Objective: a density of states near the Fermi level of 0.07 states/eV per atom ± 0.01 states/eV per atom among 16 crystals of space group R3m. Method: r2SCAN in VASP 6.6.1, one candidate per run. The candidates and their volumes per atom, as obtained in earlier calculations, are listed here.

```
candidate,volume per atom (Å³)
InB4N5,7.639
WGeC2,12.550
AlGaBi2,32.134
Hf4TiC2N3,11.523
NiCu2Ag3Sn2,16.281
AlAgAu,16.778
In5Sb4P,33.249
ZrTiSi,19.601
Zr2Ti2CN3,11.032
In2PN,20.403
B4SbAs5,16.415
AlGa4Sb3N2,21.138
In4As2PN,24.386
SbAs,26.477
Ga3InSb2P2,25.839
Zr2Nb3C2N3,11.531
```

The choice of candidates follows a trend seen earlier for crystals of space group R3m. Where the volume per atom is larger, the density of states near the Fermi level is mostly lower.

Starting with B4SbAs5, the calculated density of states near the Fermi level is 0.10 states/eV per atom.

Above target. The next candidate, ZrTiSi, has a larger volume per atom of 19.601 Å³ and returns 0.44 states/eV per atom.

The result for ZrTiSi moved away from the target, against the rule of thumb. Volume per atom is therefore not the only factor. The search continues. Since the result is above target, In5Sb4P is chosen for its larger volume per atom of 33.249 Å³. It gives 0.04 states/eV per atom.

A straight line through the two latest points meets the target near a volume per atom of 32.225 Å³, so AlGaBi2 (32.134 Å³) is chosen. Result: 0.02 states/eV per atom.

Contrary to the guiding rule, AlGaBi2 is further from the target. Other factors besides volume per atom are involved, and the search goes on. Since the result is below target, Ga3InSb2P2 is chosen for its smaller volume per atom of 25.839 Å³. It gives 0.02 states/eV per atom.

Below target. The next candidate, In4As2PN, has a smaller volume per atom of 24.386 Å³ and returns 0.07 states/eV per atom.

This is the crystal that was looked for, and the search ends.